Selecting one of the crystals of space group P4mm that contain rhodium by its mean nearest-neighbour distance

The question is which of 8 crystals of space group P4mm that contain rhodium has a mean nearest-neighbour distance of 2.539 Å, within 0.005 Å. The mean nearest-neighbour distance was calculated for one candidate at a time, with PBE in SIESTA 5.4.2.

Below, the candidates are listed with their mean atomic mass, known in advance.

\begin{tabular}{lr}
\hline
candidate & mean atomic mass (u) \\
\hline
Al3CuPtRh3 & 81.04 \\
TiTaAlRh & 89.68 \\
Al6CoRhRu4 & 60.67 \\
PtRhRu2 & 125.03 \\
PtRhIr2 & 170.61 \\
Cu2PtRh & 106.27 \\
PtRhMo2 & 122.47 \\
Al2CuRh & 55.10 \\
\hline
\end{tabular}

Among crystals of space group P4mm that contain rhodium, a higher mean atomic mass has generally gone together with a larger mean nearest-neighbour distance in earlier results. The selection here is guided accordingly. For the first candidate, PtRhMo2, the mean nearest-neighbour distance comes out as 2.714 Å. The value is too high. Moving to a lower mean atomic mass, the next candidate was Al2CuRh, with 55.10 u, and it gave 2.540 Å. The result agrees with 2.539 Å, which identifies this crystal as the one sought.